The question is which of 13 crystals that contain strontium has a maximum zone-centre phonon frequency without LO shift of 548 cm⁻¹, within 20 cm⁻¹. We calculate the maximum zone-centre phonon frequency without LO shift one candidate at a time, with LDA in VASP 6.6.1.

From earlier calculations we already know the volume per atom of every candidate. They are collected here.

| candidate | structure | volume per atom (Å³) |
|---|---|---|
| SrCaTi2O6 | I-42m | 11.13 |
| BaSrZr2O6 | Fm-3m | 14.12 |
| BaSrZrTiO6 | Pmm2 | 13.11 |
| BaSrZr2O6 | Pmm2 | 14.13 |
| Sr2ZrTiO6 | P4mm | 12.74 |
| SrHf2PbO6 | Amm2 | 13.60 |
| SrPd5 | P6/mmm | 17.57 |
| SrZr2PbO6 | Pmm2 | 13.98 |
| SrCaHf2O6 | Imm2 | 12.72 |
| SrClF | half-Heusler | 21.34 |
| SrWSeO2 | P4/mmm | 16.22 |
| Sr2SnPbO6 | P4/mmm | 13.89 |
| SrAgAs | P6_3/mmc | 23.29 |

Among crystals that contain strontium, a larger volume per atom has mostly gone with a lower maximum zone-centre phonon frequency without LO shift in earlier results. We use this to decide which candidate to try. The first candidate is BaSrZrTiO6, and its maximum zone-centre phonon frequency without LO shift comes out as 806 cm⁻¹. We are above the target, so we move to a larger volume per atom and take SrWSeO2 (16.22 Å³). The result is 550 cm⁻¹. That matches the target of 548 cm⁻¹, so this crystal is the one sought.